## Tuning the mean nearest-neighbour distance of SiC (wurtzite) by strain along [0001] under uniaxial stress

Calculations with Tersoff, done in LAMMPS 22 Jul 2025, are used to find the strain along [0001] under uniaxial stress at which the mean nearest-neighbour distance of SiC (wurtzite) comes to 1.8789 Å, within a tolerance of 0.0020 Å. For reference, the available settings are -3, -1.5, 0, +1.5 and +3 %, and no others.

The search starts at 0 %, with a result of 1.8711 Å.

It is known that stretching a crystal usually moves its atoms apart. With the current value too low, the next setting to try is +1.5 %, which yields 1.8751 Å.

A linear estimate based on the two most recent runs points to about +2.9 %. Running at the nearest setting, +3 %, gives 1.8792 Å.

The result meets the target within the tolerance, which ends the search after three runs.